Which of 12 crystals that contain nickel has a density of 8.947 g/cm³, within 0.050 g/cm³, is examined here with MEAM in LAMMPS, the density being calculated for one candidate at a time. The table below lists the known mean atomic mass of each candidate.

```
candidate	structure	mean atomic mass (u)
Mn2Co3Ni3	P-4m2	57.84
Ni5Pd	C2/m	66.65
NiCu2	I4/mmm	61.93
MnFe2Ni5	Cmmm	57.51
NiCu4	R-3m	62.58
Ni3Pd	Cmmm	70.62
MnFe2Ni3	P4/mmm	57.12
FeCoNi6	Fm-3m	58.37
MnCoNi2	Pmmm	57.81
MnFeNi2	I-4m2	57.04
Mn3Fe2Ni5	P4/mmm	57.00
Fe2Co2Ni	R3m	57.65
```

Earlier results indicate that, within crystals that contain nickel, the density mostly rises with the mean atomic mass: those with a higher mean atomic mass have a higher density. The search was directed on this basis.

1. A value of 8.443 g/cm³ is found for the first candidate, Fe2Co2Ni.
2. To raise the result, a crystal with a higher mean atomic mass is selected: NiCu2 (61.93 u). Its calculation yields 8.947 g/cm³.

The target of 8.947 g/cm³ is reached within the tolerance, and the search was completed after two runs with this crystal.